We seek the biaxial strain in the (001) plane for which the calculated Fermi velocity of Mo (bcc) equals 7.88 ×10⁵ m/s within 0.02 ×10⁵ m/s. All runs use PBE in Quantum ESPRESSO. The setting can take only the values -0.75, 0, +0.75 and +1.5 %, and each run uses one of these.

We begin at +0.75 %, which yields 7.76 ×10⁵ m/s. With the value below the target and no trend yet known, the next run is at -0.75 %. It yields 7.93 ×10⁵ m/s. A straight line through the last two points puts the target near -0.31 %. We run at 0 %, the nearest available setting, and obtain 7.85 ×10⁵ m/s. Thus no setting qualifies. The target of 7.88 ×10⁵ m/s is bracketed by -0.75 % and 0 %, adjacent in the list of settings, and both fall outside the tolerance. Closest: 0 %, with 7.85 ×10⁵ m/s. Linear interpolation between the two results: about -0.28 %.

All runs described above are collected in the following table in the order of execution.

```
strain (%),mean Fermi velocity (×10⁵ m/s)
0.75,7.76
-0.75,7.93
0,7.85
```